Crystals of space group Cm: looking for a chosen minimum direct gap

The aim is to find, among 10 crystals of space group Cm, one whose minimum direct gap is 1.162 eV to within 0.050 eV. Each candidate is calculated in turn with SCAN, using VASP. The crystal structures used here had been relaxed beforehand with r2SCAN+D3(BJ). Below is the mean atomic mass for all candidates, known before the search starts.

```
candidate	mean atomic mass (u)
W4Te3Se5	126.1
ZnCdBr2Cl2	68.1
WMoSe2S2	83.6
Bi2Sb2Te5S	133.2
Al8Te2Se3S3	50.3
ZrHf2Se4S2	92.0
Sn4Se7S	88.3
W2MoS6	72.9
ZrHf2TiSe6S2	86.2
MgSn5O6	59.5
```

For crystals of space group Cm, earlier calculations suggest that the mean atomic mass and the minimum direct gap tend to move in opposite directions: a higher mean atomic mass mostly means a smaller minimum direct gap. That guides which candidate to try.

The first candidate is Al8Te2Se3S3, and its minimum direct gap comes out as 1.524 eV. Being too high, this points towards a higher mean atomic mass. The candidate MgSn5O6, with a mean atomic mass of 59.5 u, gives 1.494 eV. The value lies above the target, and ZnCdBr2Cl2, whose mean atomic mass of 68.1 u is higher, is tried next. The result is 3.907 eV. This time the rule of thumb did not hold: ZnCdBr2Cl2 took us further from the target. So the mean atomic mass is not all that matters here. The search goes on. Being too high, this points towards a higher mean atomic mass. The candidate Bi2Sb2Te5S, with a mean atomic mass of 133.2 u, gives 0.205 eV. From a straight line through the last two results, the target lies at a mean atomic mass of about 116.4 u. The best match left is W4Te3Se5, with 126.1 u, and it gives 1.146 eV. That fits the target of 1.162 eV, so this crystal is the answer.